The question here is at which pressure the band gap of PbZrO3 (cubic perovskite) comes within 0.01 eV of 2.35 eV. I answered it with LDA (VWN) calculations in FLEUR. I had relaxed the crystal structures with PBE before these calculations. I can only run the calculation at the following settings: 0, 4, 8 and 12 GPa.

At 4 GPa, the first run gives 2.29 eV. Since the result is too low and one run cannot show the direction, I ran a second calculation at 12 GPa. The result is 2.37 eV. Since the target falls between the results at 4 GPa and 12 GPa, the next run was at 8 GPa, between the two. The result is 2.35 eV. With this result the search is finished, after three runs in total.